# Among crystals with the half-Heusler structure, one crystal with the wanted minimum optical phonon frequency

Among 12 crystals with the half-Heusler structure, a crystal is sought whose minimum optical phonon frequency is 152.28 cm⁻¹, within 5.00 cm⁻¹. Each candidate is calculated in turn with PET-OMat-S, using UPET. From earlier calculations, the candidates have the following values of bulk modulus.

```json
[
  {"candidate": "YNiBi", "bulk modulus (GPa)": 81},
  {"candidate": "VOsSb", "bulk modulus (GPa)": 142},
  {"candidate": "ZrPdGe", "bulk modulus (GPa)": 125},
  {"candidate": "ZrCoP", "bulk modulus (GPa)": 170},
  {"candidate": "LiHgAs", "bulk modulus (GPa)": 46},
  {"candidate": "YPtBi", "bulk modulus (GPa)": 79},
  {"candidate": "LiCeBi", "bulk modulus (GPa)": 47},
  {"candidate": "RuWSi", "bulk modulus (GPa)": 237},
  {"candidate": "InNiSn", "bulk modulus (GPa)": 78},
  {"candidate": "LaPtBi", "bulk modulus (GPa)": 78},
  {"candidate": "YPdBi", "bulk modulus (GPa)": 73},
  {"candidate": "IrMoSi", "bulk modulus (GPa)": 223}
]
```

Within crystals with the half-Heusler structure, earlier data show that crystals with a higher bulk modulus mostly also have a higher minimum optical phonon frequency. This is used to direct the search. Starting with IrMoSi, the result is 234.84 cm⁻¹. Since the result is too high, ZrPdGe is chosen next for its lower bulk modulus of 125 GPa. The result is 176.56 cm⁻¹. From a straight line through the last two points, a bulk modulus of about 84 GPa is expected to meet the target. YNiBi comes closest at 81 GPa and gives 143.01 cm⁻¹. The search ends here without a match. On the results so far and the rule guiding the search, the sought crystal should have a bulk modulus between 81 GPa and 125 GPa, but none of the untried candidates falls in that range. The nearest result was that of YNiBi, at 143.01 cm⁻¹.